We look for the pressure that gives KScSn2O6 (P4/mmm) a minimum direct gap of 2.541 eV, within 0.010 eV. Each run is an AM05 calculation in VASP. Before these calculations, the structures were relaxed with a different method, PBEsol. Pick the setting from this list: 0, 4, 8 and 12 GPa. Other values cannot be run.

The search starts at 0 GPa, with a result of 2.387 eV. The result of the first run, at an end setting, is too low. This leaves settings on one side only. So 8 GPa is the next choice. It gives 2.611 eV. A straight line through the last two points crosses the target near 5.5 GPa. The closest setting we can run is 4 GPa. It gives 2.543 eV. This is within the tolerance, so the search ends.

The following table gives each run from the steps above, in the order they were made.

| pressure (GPa) | minimum direct gap (eV) |
|---|---|
| 0 | 2.387 |
| 8 | 2.611 |
| 4 | 2.543 |